Adjustment of strain along [010] under uniaxial stress for a prescribed transverse strain of LaTaN2O (Fmmm)

For LaTaN2O (Fmmm), the strain along [010] under uniaxial stress is to be found at which the transverse strain equals 0.5 % to within 0.1 %. The question is answered by calculations with PBEsol, using VASP 6.6.1. No settings other than -2, -1, +1 and +2 % were considered in the calculations.

At +1 %, the first run yields -0.2 %. The next run used -1 %, which gave 0.2 %. This setting was chosen on the side indicated by physics, since a crystal that is stretched in one direction usually shrinks across it and the preceding value was too low. By a linear estimate from the last two runs, the target lies at about -2.5 %. The run is made at the nearest available setting, -2 %, and gives 0.5 %. The target 0.5 % is thereby reached within the tolerance, and no further runs were made.